We look among 12 crystals of two elements for one with a longitudinal speed of sound of 6.8 km/s, to within 0.2 km/s. Each candidate is calculated separately with PBE in VASP. Each candidate's mean atomic mass is known beforehand and appears in the table below.

| candidate | structure | mean atomic mass (u) |
|---|---|---|
| LaAg | CsCl type | 123.4 |
| VMn | CsCl type | 52.9 |
| PtSi | NiAs type | 111.6 |
| NbP | NiAs type | 61.9 |
| In2Pt | antifluorite | 141.6 |
| SnO2 | P4_2/mnm | 50.2 |
| GaBi | P4/mmm | 139.4 |
| HgBi2 | P6/mmm | 206.2 |
| MnS | R-3m | 43.5 |
| AlN | NiAs type | 20.5 |
| Pd3Rh | Cu3Au type | 105.5 |
| NbNi3 | Cu3Au type | 67.2 |

We rely on a trend seen earlier for crystals of two elements: where the mean atomic mass is higher, the longitudinal speed of sound is mostly lower. This helps decide which candidate comes next.

We start with VMn. It gives 7.4 km/s.

Since the value is too high, the next choice is NbNi3, whose mean atomic mass of 67.2 u is higher. It yields 5.2 km/s.

A straight line through the last two results suggests a mean atomic mass near 56.8 u. NbP, at 61.9 u, is the nearest remaining candidate and yields 7.1 km/s.

Based on the results so far and the rule used to guide the search, the crystal we want should have a mean atomic mass between 61.9 u and 67.2 u. None of the remaining untried candidates falls in that range. The closest result was that of NbP, at 7.1 km/s.